Goal: one of 13 crystals of space group R3 with a formation energy of -2.42 eV/atom, within 0.08 eV/atom. Candidates are calculated singly with PBEsol in VASP 6.6.1. The mean nearest-neighbour distance of each candidate is known from earlier calculations and is listed below.

```
candidate      mean nearest-neighbour distance (Å)
Pt3Te3SeS2                                   2.541
TiNi8Si6Ge                                   2.341
Al4GaIn3O12                                  1.924
Zr3Nb3SnSb                                   2.770
Hf3Nb3SnSb                                   2.761
Co4Sb3AsS4                                   2.325
Na5Li3HfO6                                   2.080
VCo3Si4                                      2.294
Ba3Al3SiGe2H3                                2.145
Ta3Nb3AlPt                                   2.630
Gd2AlGaO6                                    2.001
Ti2CdSnO6                                    1.966
MnCdCu2Cl6                                   2.292
```

The choice follows what earlier results show for crystals of space group R3, namely that the formation energy tends to rise with the mean nearest-neighbour distance.

1. My first run is for Pt3Te3SeS2, and the result is -0.38 eV/atom.
2. Too high, so I move to a smaller mean nearest-neighbour distance and pick Al4GaIn3O12 (1.924 Å). The result is -2.39 eV/atom.

That matches the target of -2.42 eV/atom within the tolerance, and I stop after two runs.